Locating the biaxial strain in the (001) plane at which InN (rock salt) attains a target density

Using ABINIT 10.8.3 at the PBE level, we search for the biaxial strain in the (001) plane at which InN (rock salt) attains a density of 8.06 g/cm³, to within 0.01 g/cm³. Runs are available exclusively at -0.75, 0, +0.75 and +1.5 %, and no intermediate settings were examined.

The search begins at 0 %, where the value is 8.20 g/cm³.

The present value is too high. Because stretching a crystal usually lowers its density, the appropriate next setting is +1.5 %, and this yields 8.07 g/cm³. The result agrees with 8.06 g/cm³ to within the tolerance, so the search ends here, after two runs in total.